The question here is the biaxial strain in the (001) plane at which Si11Sn (P-4m2) attains a density of 2.76 g/cm³, within 0.01 g/cm³, and it is answered by calculations with r2SCAN in VASP. Runs could be performed at 0, +1, +2 and +3 % and at no other settings.

To begin with, a run at 0 % gives 2.80 g/cm³. The value so far was too high. Since stretching a crystal usually lowers its density, the next run moved to +1 %, which gave 2.76 g/cm³. Since this is within the tolerance of the target value, the search was complete after two runs.